The task here is to pick out, from 13 point defects in crystals that contain carbon, one with a substitution energy of -0.381 eV to within 0.050 eV. The substitution energy is calculated one crystal after another, using MACE-MPA-0 in MACE.

The table lists the change in volume per atom of each candidate, known from previous calculations.

<table>
<tr><th>candidate</th><th>crystal structure</th><th>defect</th><th>change in volume (%)</th></tr>
<tr><td>W2C</td><td>Pbcn</td><td>B-doped, cell of 24 atoms</td><td>0.542</td></tr>
<tr><td>Zr2InC</td><td>P6_3/mmc</td><td>Al-doped, cell of 32 atoms</td><td>-0.894</td></tr>
<tr><td>Ge7C</td><td>P-43m</td><td>N-doped, cell of 32 atoms</td><td>0.746</td></tr>
<tr><td>Na4Au2SeC</td><td>Amm2</td><td>Te-doped, cell of 32 atoms</td><td>6.187</td></tr>
<tr><td>ZrSiC2</td><td>P6_3mc</td><td>Hf-doped, +1% biaxial strain in the (0001) plane, cell of 32 atoms</td><td>0.260</td></tr>
<tr><td>Ta2Si3C5</td><td>R3m</td><td>P-doped, cell of 30 atoms</td><td>2.623</td></tr>
<tr><td>Al6C3N2</td><td>R-3m</td><td>S-doped, cell of 33 atoms</td><td>3.808</td></tr>
<tr><td>Nb2GaC</td><td>P6_3/mmc</td><td>Sn-doped, cell of 32 atoms</td><td>1.125</td></tr>
<tr><td>HfTi3C3N</td><td>R3m</td><td>Nb-doped, cell of 32 atoms</td><td>0.611</td></tr>
<tr><td>Ti2C</td><td>R-3m</td><td>P-doped, cell of 36 atoms</td><td>1.827</td></tr>
<tr><td>Si3C</td><td>P3m1</td><td>P-doped, cell of 32 atoms</td><td>6.272</td></tr>
<tr><td>Ti2CN</td><td>I4_1/amd</td><td>As-doped, cell of 32 atoms</td><td>4.491</td></tr>
<tr><td>Ti4CN</td><td>I-4m2</td><td>O-doped, cell of 30 atoms</td><td>-0.330</td></tr>
</table>

For point defects in crystals that contain carbon, previous results show the substitution energy is mostly higher where the change in volume per atom is larger. We use this to pick the next candidate.

Candidate 1 is Nb-doped HfTi3C3N, with a substitution energy of 0.439 eV.

Too high. Going to a smaller change in volume per atom, I picked O-doped Ti4CN (-0.330 %), which gives -1.615 eV.

A straight line through the last two results puts the target at a change in volume per atom of about 0.235 %. Among the remaining candidates, Hf-doped ZrSiC2 comes nearest, at 0.260 %. It gives -0.379 eV.

This result fits, so this crystal is the answer and the search ends.